**Search over biaxial strain in its plane for a target electron affinity in HfSn2S6 (single layer)**

The task is to find the biaxial strain in its plane at which the electron affinity of HfSn2S6 (single layer) reaches 5.70 eV, within 0.01 eV, using PBEsol calculations in Quantum ESPRESSO 7.5. Only the settings 0, +1.2, +2.4 and +4.8 % were available for the runs.

With the setting at +2.4 %, the first result is 5.76 eV. A second run at 0 % is needed, because the value is too high and one point alone does not show the direction. It gives 5.64 eV.

The last two runs, joined by a straight line, point to about +1.2 %. The run is made at +1.2 %, the nearest available setting, with a result of 5.70 eV. With this value inside the tolerance, the search stops after three runs.